The question here is which strain along [110] under uniaxial stress brings the band gap of BaSnO3 (cubic perovskite) to 2.086 eV, within 0.010 eV. I ran LAK in VASP to find it. Before these calculations I relaxed the structures with PBEsol. The available runs cover -1.5, -0.75, 0, +0.75 and +1.5 % and nothing in between.

My first calculation is at 0 %. It gives 1.988 eV. That is too low, and one run does not tell me which way to go, so I try +0.75 % next. It gives 1.922 eV. The last step went the wrong way, so I try −1.5 %, on the other side. It gives 2.082 eV. That is close enough, so no further runs were needed.

I list the runs below in the same order as I carried them out.

```json
[
  {"strain (%)": 0, "band gap (eV)": 1.988},
  {"strain (%)": 0.75, "band gap (eV)": 1.922},
  {"strain (%)": -1.5, "band gap (eV)": 2.082}
]
```